We want to know at which strain along [010] under uniaxial stress the transverse strain of Cu3SeC (Amm2) comes to -0.63 %, allowing a deviation of 0.07 %. Calculations with PBE in VASP 6.6.1 give the answer. Keep in mind that the settings are fixed in advance. Only -1.6, -0.8, +0.8 and +1.6 % can be used.

As a starting point, we take +0.8 %. The result is -0.33 %. To correct a value that is too high, we use the fact that a crystal that is stretched in one direction usually shrinks across it. This leads to +1.6 %, and the run gives -0.64 %. Since this is close enough to -0.63 %, the search is complete.